Here the search runs over 13 crystals that contain aluminium. The aim is a band gap of 4.387 eV, within 0.200 eV, and each candidate is calculated separately with revPBE+D3(BJ) in GPAW 26.7.0. All crystal structures were first relaxed with a different method, namely PBEsol, and then used in these calculations. What we know in advance is the mean atomic mass of each candidate, shown in the table below.

| candidate | mean atomic mass (u) |
|---|---|
| AlInO3 (R3c) | 37.96 |
| Al5Ga2InN8 (Cm) | 31.33 |
| Al2BiAs (R3m) | 84.47 |
| Al5SbAs3P (Cm) | 51.24 |
| Al2GaN3 (Cmc2_1) | 27.62 |
| Al5As4P (Imm2) | 46.56 |
| Al3Ga2In3N8 (Cm) | 42.31 |
| AlAg (WC type) | 67.43 |
| Al5InAs2P4 (P1) | 43.62 |
| AlGaO3 (R-3) | 28.94 |
| Al5Sb3AsP (Cm) | 60.61 |
| AlGa5As2P4 (Cm) | 54.11 |
| Al5BN6 (R3) | 19.15 |

Within crystals that contain aluminium, earlier results show a higher mean atomic mass mostly paired with a smaller band gap, and this is what guides the choice here.

The first candidate is Al2GaN3, whose band gap comes out as 3.356 eV. The value falls short, so we pick Al5BN6, whose mean atomic mass is lower at 19.15 u. It yields 4.406 eV. The result meets the target of 4.387 eV within the tolerance, and this crystal is the one sought.